Calculations with PET-MAD-S 1.6 in UPET 0.3.1 are used to find at which pressure the lattice parameter b of NbAsP (Cm) comes to 3.325 Å, within 0.006 Å. Runs could be performed at 0, 4, 8 and 12 GPa and at no other settings.

At 0 GPa, the first run yields 3.376 Å. The value so far was too high. Since pressure usually shortens the lattice parameters, the next run moved to 8 GPa, which gave 3.284 Å. By a linear estimate from the last two runs, the target lies at about 4.4 GPa. At 4 GPa, the nearest setting available, the value is 3.327 Å. That result is within the tolerance, and no further runs were needed.